Search over 9 crystals that contain tungsten for a density of states near the Fermi level of 0.335 states/eV per atom, to within 0.020 states/eV per atom. Calculations: rev-vdW-DF2 in VASP 6.6.1, one crystal at a time. All crystal structures had first been relaxed with PBE.

The mean atomic mass of each candidate is already known:

| candidate | mean atomic mass (u) |
|---|---|
| WMo (Cmmm) | 140 |
| W2MoSi3Ge3 (Cm) | 85 |
| WMoN2 (P3m1) | 77 |
| W3Mo (P2/m) | 162 |
| WP2 (C2/m) | 82 |
| Co3Pt2W5 (P4/mmm) | 149 |
| W3Si4Ge2 (Fmm2) | 90 |
| W2Si3Ge (P4mm) | 87 |
| HfWCN (R3m) | 97 |

For crystals that contain tungsten, a higher mean atomic mass has mostly gone with a higher density of states near the Fermi level in earlier results. This guides the choice here.

First candidate: W3Mo, density of states near the Fermi level 0.500 states/eV per atom. Since the last result is too high, tried WMo (a lower mean atomic mass, 140 u) and got 0.554 states/eV per atom. WMo breaks the rule of thumb, moving away from the target. So the mean atomic mass does not settle the matter by itself. Carrying on. Going to a lower mean atomic mass because the value is too high: HfWCN, mean atomic mass 97 u, result 0.316 states/eV per atom. This is the crystal sought (target 0.335 states/eV per atom). Search stopped after three runs.